Searching crystals of space group R-3m for a target minimum direct gap

The search covers 14 crystals of space group R-3m, looking for a minimum direct gap of 5.05 eV with a tolerance of 0.20 eV. Each candidate is calculated separately with r2SCAN+D3(BJ) in GPAW 26.7.0. The calculations rest on structures relaxed earlier with PBE+D3(BJ).

Known values of mean atomic mass for the candidates are as follows.

| candidate | mean atomic mass (u) |
|---|---|
| InCuCl4 | 53 |
| CdBr2 | 91 |
| In2S3 | 65 |
| Bi2TeSe2 | 141 |
| InAuCl4 | 76 |
| Sb2S3 | 68 |
| Bi2S3 | 103 |
| Sb2TeSe2 | 106 |
| GaS | 51 |
| Bi2Te3 | 160 |
| Bi2Se3 | 131 |
| Bi2Te2Se | 150 |
| CdCl2 | 61 |
| ZnCl2 | 45 |

Earlier results for crystals of space group R-3m show that those with a higher mean atomic mass mostly have a smaller minimum direct gap, and this guides the choice of candidates. The first candidate is CdCl2, with a minimum direct gap of 4.26 eV. With the result below the target, the search moves to a lower mean atomic mass and takes ZnCl2 (45 u), which gives 5.00 eV. With this result the crystal sought is found, and no further candidates are examined.